To identify, among 9 crystals that contain barium, a crystal with a formation energy of −2.392 eV/atom to within 0.030 eV/atom, SevenNet-0 calculations in SevenNet are carried out for one candidate after another. Earlier calculations give the volume per atom of each candidate, as listed in the table below.

```
candidate            volume per atom (Å³)
BaO (P4/nmm)                       22.313
Ba2TiRuO6 (P4/mmm)                 13.260
BaHf2SnO6 (Pmm2)                   14.764
BaZr2GeO6 (Pmm2)                   15.067
BaSrHfNbO6 (F-43m)                 14.263
Ba4BiSb (I4mm)                     45.058
BaSr2Nb3O9 (P4/mmm)                13.891
Ba2LiAlO4 (P4/mmm)                 15.562
BaCaTi2O6 (Fm-3m)                  12.467
```

Among crystals that contain barium, a larger volume per atom has generally gone together with a higher formation energy in earlier results. The search makes use of this.

First in line is BaZr2GeO6, with a calculated formation energy of −2.803 eV/atom. As the result falls short of the target, the next candidate should have a larger volume per atom. BaO, with 22.313 Å³, yields −2.407 eV/atom. This is the crystal that was sought, and the search ends after two runs.